A crystal with the wanted band gap on the k-point mesh among crystals of space group P6_3/mmc

I looked for a band gap on the k-point mesh of 2.71 eV, within 0.10 eV, among 12 crystals of space group P6_3/mmc. Each candidate was calculated in turn, using PBE+U in VASP. A gap below 0.1 eV counts as zero.

Here is the formation energy of each candidate from earlier calculations.

| candidate | formation energy (eV/atom) |
|---|---|
| EuNiPt2Ge2 | −0.63 |
| Mn4CrGaO7 | −2.04 |
| Ba3VIr2O9 | −2.32 |
| Mn2GaInO5 | −2.05 |
| Cs3MnCo2F9 | −2.76 |
| Rb3Mn2CoF9 | −2.89 |
| Zn4CrAlO7 | −2.19 |
| Mg2CrGaO5 | −2.61 |
| Rb3FeCo2F9 | −2.70 |
| Gd2NiP2 | −1.33 |
| K3FeSi2O7 | −2.56 |
| CsRb2Co2F9 | −2.62 |

Among crystals of space group P6_3/mmc, a higher formation energy mostly goes with a smaller band gap on the k-point mesh. That guides the choice here. The first candidate was Ba3VIr2O9. Its band gap on the k-point mesh came out at 0.00 eV. The value was too low, so the next candidate needed a lower formation energy. Rb3Mn2CoF9 has −2.89 eV/atom. Its result was 3.42 eV. A linear estimate from the last two results points to a formation energy near −2.77 eV/atom. The closest remaining candidate is Cs3MnCo2F9 (−2.76 eV/atom). The result was 3.43 eV. The result for Cs3MnCo2F9 moved away from the target, against the rule of thumb. So formation energy isn't all that counts. I carried on with the search. Since the result is above the target, I picked Mg2CrGaO5, with a higher formation energy of −2.61 eV/atom. Its result is 2.53 eV. A straight line through the last two results puts the target at a formation energy of about −2.64 eV/atom. Of those left, CsRb2Co2F9 comes nearest, at −2.62 eV/atom. It gave 1.77 eV. With CsRb2Co2F9 the result moved the wrong way. So formation energy isn't the only factor. I continued from there. Since the value is too low, a candidate with a lower formation energy is chosen, namely Rb3FeCo2F9 (−2.70 eV/atom). The calculation gives 2.64 eV. This one fits, so I stopped here.